The transverse strain of Ga3In5Se6S2 (P3m1) is to reach -0.14 %, within 0.02 %, by a suitable choice of strain along [0001] under uniaxial stress. Calculations with PBE+D3(BJ) in VASP find it. The available settings are limited to -1.6, -0.8, +0.8 and +1.6 %.

The first run, at -1.6 %, gives 0.22 %.

So far the result is too high, and a crystal that is stretched in one direction usually shrinks across it. This points to +0.8 %, which gives -0.09 %.

Not far enough yet. The next run, further along at +1.6 %, gives -0.17 %.

Between +0.8 % and +1.6 % the result passes -0.14 %, but no available setting lies within the tolerance. Best: +1.6 %, giving -0.17 %. A straight line through the two results gives about +1.30 % for -0.14 %.